For HfTi3C2N2 (Pmm2), the aim is a density of 7.47 g/cm³ within 0.01 g/cm³. The strain along [010] under uniaxial stress is varied, and each setting is calculated with PET-OMAD-S in UPET 0.3.1. The available settings for this search are -3, -1.5, 0, +1.5 and +3 %, so the answer has to be taken from these alone.

Starting at -1.5 %, we obtain 7.69 g/cm³. With the value too high, the choice of the next setting follows from the fact that stretching a crystal usually lowers its density. Accordingly, +1.5 % is tried next, and it yields 7.54 g/cm³.

Based on a linear estimate through the last two runs, the target should lie at about +2.9 %. At +3 %, the nearest available setting, the result is 7.47 g/cm³. The search is therefore complete after three runs.

All runs discussed so far are summarized in the following table, listed in the sequence in which they were carried out.

| strain (%) | density (g/cm³) |
|---|---|
| -1.5 | 7.69 |
| 1.5 | 7.54 |
| 3 | 7.47 |